Using the unnamed code with PBEsol, the search determines the biaxial strain in the (001) plane at which the phonon-limited resistivity at 300 K of Ti2Ag (I4/mmm) equals 24.3 μΩ cm, within a tolerance of 0.3 μΩ cm. Calculations are limited to a fixed set of settings, namely -1.5, 0, +1.5 and +3 %.

A first calculation at -1.5 % yields 26.4 μΩ cm.
With the starting setting at the edge of what is available and its result above the target, the search can only proceed in one direction. It moves to +1.5 %, where the calculation returns 20.9 μΩ cm.
From the last two points, a linear estimate places the target at roughly -0.4 %. The run at 0 %, the closest setting on offer, returns 24.3 μΩ cm.
With this, the target of 24.3 μΩ cm is met within the tolerance, and no further runs are needed.